**InSe (single layer): adjusting biaxial strain in its plane to reach a wanted band gap**

At what biaxial strain in its plane does the band gap of InSe (single layer) come to 1.10 eV, within 0.03 eV? Calculations with PBE in ABINIT will settle this. We should keep in mind that runs can only be made at the following settings: -1.5, -0.75, 0, +0.75 and +1.5 %.

The first run, at 0 %, gives 1.37 eV.

We are too high, but one run does not show which direction lowers the value. A second run at +1.5 % gives 1.12 eV. The result is close enough to the target of 1.10 eV, and no further runs are needed.